I wanted to find, among 11 crystals of space group Cmmm, one with a mean nearest-neighbour distance of 2.47 Å give or take 0.04 Å. Each candidate was calculated in turn with SevenNet-0+D3(BJ) in SevenNet.

The table below gives the known mean atomic mass of each candidate.

```
candidate   mean atomic mass (u)
GePbO4                      57.3
Sr2I2O                      89.0
LiAlF4                      18.3
LiLa4AuO8                   63.4
La2YTaO7                    60.0
TiPbO4                      53.2
Ba2Cl2O                     72.3
ZrHfO4                      55.6
Sr2Cl2O                     52.4
ZrTi2Pb3O9                  63.5
Nb2O5                       38.0
```

I chose the next candidate using a trend from earlier results: for crystals of space group Cmmm, a higher mean atomic mass mostly means a larger mean nearest-neighbour distance.

I began with Sr2I2O. Its mean nearest-neighbour distance comes out at 2.89 Å.

With the value too high, the next candidate is Ba2Cl2O, with a lower mean atomic mass (72.3 u). It yields 2.85 Å.

Since the value is too high, the next choice is TiPbO4, whose mean atomic mass is lower at 53.2 u. The result is 2.01 Å.

Fitting a straight line to the last two results, the target should be at a mean atomic mass of roughly 63.7 u. The closest remaining candidate is ZrTi2Pb3O9 (63.5 u), which gives 2.10 Å.

So the search ends without a result this time. Given what I've computed and the rule I followed, a mean atomic mass between 63.5 u and 72.3 u is what I'd need, but there's no untried candidate left in that range. The value that came closest was that of ZrTi2Pb3O9, 2.10 Å, and that was after four runs.